A worked search: the maximum zone-centre phonon frequency without LO shift of crystals that contain arsenic

Which of 12 crystals that contain arsenic had a maximum zone-centre phonon frequency without LO shift of 338.84 cm⁻¹, within 6.00 cm⁻¹? To find out, we calculated the maximum zone-centre phonon frequency without LO shift of one candidate at a time, using GFN1-xTB in tblite. The following table shows the volume per atom for each candidate, taken from earlier calculations.

| candidate | structure | volume per atom (Å³) |
|---|---|---|
| Ga4SbAs5 | I-4 | 25.230 |
| In6As5N | P3m1 | 25.767 |
| Al5GaAs3P3 | Cm | 21.673 |
| B5SbAs2P2 | Imm2 | 13.243 |
| Ga3InAsN3 | P3m1 | 16.370 |
| Al7GaAs4P4 | Pmm2 | 21.615 |
| Al4As3P | R3m | 21.561 |
| In6SbAsP4 | Cm | 27.823 |
| Al4Ga3As7 | R3m | 22.639 |
| GaIn4AsP4 | Imm2 | 25.758 |
| In4SbAsP2 | Cm | 28.610 |
| Al2Ga6SbAs7 | P3m1 | 24.007 |

Our choice was guided by earlier results for crystals that contain arsenic. In those, a larger volume per atom had mostly come with a lower maximum zone-centre phonon frequency without LO shift.

The search started with In4SbAsP2. The calculation gave 327.83 cm⁻¹. We were below the target. Following the rule of thumb, we tried In6As5N, whose volume per atom of 25.767 Å³ is smaller. The result was 433.91 cm⁻¹. A straight line through the last two results gave about 28.315 Å³ for the volume per atom we needed. The closest candidate still available was In6SbAsP4, at 27.823 Å³, and it gave 339.11 cm⁻¹. Its result fell within the tolerance of the target, and we ended the search after three runs.